# Search among crystals of space group Imm2 for a crystal with a set mean nearest-neighbour distance

It is to be found which of 16 crystals of space group Imm2 reaches a mean nearest-neighbour distance of 2.040 Å to within 0.040 Å. For this, PBE calculations in VASP 6.6.1 are run on one candidate at a time. For all candidates, the mean atomic mass is known in advance. The values are given in the following table.

<table>
<tr><th>candidate</th><th>mean atomic mass (u)</th></tr>
<tr><td>Ge3TeSeS</td><td>76.09</td></tr>
<tr><td>InSbTe2Se</td><td>114.15</td></tr>
<tr><td>Ga5SbP4</td><td>59.43</td></tr>
<tr><td>Si4SnPbC4</td><td>48.63</td></tr>
<tr><td>SrZrAl2O6</td><td>32.88</td></tr>
<tr><td>GaIn2As2P</td><td>80.03</td></tr>
<tr><td>Zr2TaNb2N5</td><td>61.92</td></tr>
<tr><td>Ga2SbAs3</td><td>81.00</td></tr>
<tr><td>ScPb2BiO6</td><td>76.43</td></tr>
<tr><td>Cs2SnI4Br2</td><td>116.88</td></tr>
<tr><td>In2S3</td><td>65.16</td></tr>
<tr><td>MgCu2O3</td><td>33.23</td></tr>
<tr><td>CoNiRuGe6</td><td>72.72</td></tr>
<tr><td>Hf2CoNi2Si4</td><td>71.74</td></tr>
<tr><td>ScTa2AlO8</td><td>46.82</td></tr>
<tr><td>BaSrTi2O6</td><td>41.67</td></tr>
</table>

Among crystals of space group Imm2, a higher mean atomic mass has mostly been found together with a larger mean nearest-neighbour distance in earlier results. The choice of the next candidate is guided by this.

1. A first calculation was made for In2S3, giving 2.464 Å.
2. Since the result was too high, MgCu2O3 was chosen next for its lower mean atomic mass of 33.23 u. A value of 1.971 Å was obtained.
3. A straight line through the last two results puts the target at a mean atomic mass of about 37.70 u. Of the remaining candidates, BaSrTi2O6 comes nearest (41.67 u), and it gave 2.061 Å.

The result matches the target, 2.040 Å, and this crystal is accepted. The search is completed after three runs.